The aim here is to find the biaxial strain in its plane at which Sb4Se3S3 (single layer) attains a band gap of 1.190 eV, to within 0.010 eV. The band gap is computed with r2SCAN in VASP 6.6.1. No settings other than 0, +1, +2 and +4 % were considered in the runs.

We begin at 0 %, where the calculation yields 1.278 eV. With the extreme setting already giving too high a value, the search can only proceed in one direction. The next run therefore uses +1 %, and the value it gives is 1.246 eV. A linear estimate from the last two results places the target near +2.8 %. We therefore run at +2 %, the closest available setting, and obtain 1.197 eV. That result is close enough to the target, so no further runs are needed. In total the search took three runs.